Which of 12 crystals of space group Amm2 that contain nitrogen has a formation energy of -0.23 eV/atom, within 0.03 eV/atom? We calculated the formation energy with rVV10 in the unnamed plane-wave code, one candidate at a time. Earlier calculations provide the volume per atom for all candidates, as summarised below.

\begin{tabular}{lr}
\hline
candidate & volume per atom (Å³) \\
\hline
B3SbN4 & 13.59 \\
AlGaBN3 & 12.32 \\
GaB2PN2 & 13.54 \\
GaBPN & 16.34 \\
ScGaBN3 & 11.69 \\
GaInBN3 & 13.12 \\
InB3N4 & 11.76 \\
B2SbN & 17.56 \\
B2AsN & 13.97 \\
ScB2N3 & 10.37 \\
InB2PN2 & 14.42 \\
InBN2 & 13.57 \\
\hline
\end{tabular}

For crystals of space group Amm2 that contain nitrogen, earlier results indicate that the formation energy is mostly higher where the volume per atom is larger. The search made use of this relation.

The search started with InBN2, whose formation energy comes out as 0.16 eV/atom. As the result exceeds the target, we turned to a crystal with a smaller volume per atom, namely ScGaBN3 (11.69 Å³), which yields -0.58 eV/atom. Linear estimation from the two most recent results points to a volume per atom of about 12.58 Å³. Among the remaining crystals, AlGaBN3, with 12.32 Å³, is closest and gave -0.60 eV/atom. The value for AlGaBN3 departs further from the target, against the expected trend, so the volume per atom evidently does not determine the outcome alone. With the value below the target, the search moved to GaB2PN2, a crystal with a larger volume per atom (13.54 Å³), which gives -0.25 eV/atom. With the tolerance met, this crystal is identified as the one sought.